Search among crystals of two elements for a wanted minimum direct gap

Calculations with LDA in VASP were run one candidate at a time to find which of 12 crystals of two elements had a minimum direct gap of 6.438 eV, within 0.200 eV. The geometries came from an earlier relaxation with r2SCAN. For all candidates, the mean atomic mass was available in advance, as listed in the following table.

| candidate | mean atomic mass (u) |
|---|---|
| In2O3 (C2/m) | 56 |
| ZnAs (Pbca) | 70 |
| CO2 (C222_1) | 15 |
| ZrO2 (P3_121) | 41 |
| Si5Ge3 (Cmm2) | 45 |
| BAs (zinc blende) | 43 |
| SiGe5 (I-4m2) | 65 |
| CO2 (P4_12_12) | 15 |
| SiO2 (I4/mmm) | 20 |
| TiO2 (I4_1/amd) | 27 |
| SnC (P6_3mc) | 65 |
| SrO2 (Cmcm) | 40 |

Previous results for crystals of two elements pointed to a smaller minimum direct gap in those with a higher mean atomic mass, and this served as the guide for the search.

The search began with SrO2. Its minimum direct gap was calculated as 2.697 eV.

That was too low, so a crystal with a lower mean atomic mass came next: CO2 (P4_12_12), whose mean atomic mass was 15 u. It gave 6.557 eV.

This was the crystal we had been looking for, and the search ended there.